The question is which of 10 crystals of space group P4/mmm has a formation energy of −3.3770 eV/atom, to within 0.1000 eV/atom. To answer it, we calculate the formation energy candidate by candidate, using PW91 in SIESTA 5.4.2.

Earlier calculations give us the mean nearest-neighbour distance of every candidate, listed here:

```
candidate  mean nearest-neighbour distance (Å)
CaZrAl2O6                                 1.99
SrZrAl2O6                                 2.00
BaZrAl2O6                                 2.02
PtWMo2                                    2.80
BaSrTi2O6                                 2.15
MnFeRh2                                   2.61
NiCu9Pt2                                  2.57
HgSnS2                                    2.83
Sr2ScTaO6                                 2.15
MgZrAl2O6                                 1.97
```

Earlier results tell us something useful about crystals of space group P4/mmm: when the mean nearest-neighbour distance is larger, the formation energy is mostly higher as well. This guides which candidate we pick.

We start with HgSnS2. Its formation energy comes out as −0.5099 eV/atom. The value is above the target. We move to a smaller mean nearest-neighbour distance and pick BaSrTi2O6, with 2.15 Å, which gives −3.3259 eV/atom. This crystal meets the target of −3.3770 eV/atom, so no more candidates need to be checked. In total the search took two runs.